For PdPt5Ge3 (Amm2), we search for the pressure at which the lattice parameter a equals 3.64 Å within 0.01 Å. All runs use PBE in CP2K. The set of possible settings consists of 0, 4, 8 and 12 GPa and nothing in between.

We start at 12 GPa and obtain 3.52 Å.

We know that pressure usually shortens the lattice parameters. With the current value too low, this points to 8 GPa, which yields 3.56 Å.

A straight line through the last two runs reaches the target at about 0.0 GPa. The nearest available setting, 0 GPa, gives 3.64 Å.

This matches the target 3.64 Å within the tolerance, so no further run is needed. The search uses three runs.

All runs from the steps above appear below, in the order of calculation.

| pressure (GPa) | a (Å) |
|---|---|
| 12 | 3.52 |
| 8 | 3.56 |
| 0 | 3.64 |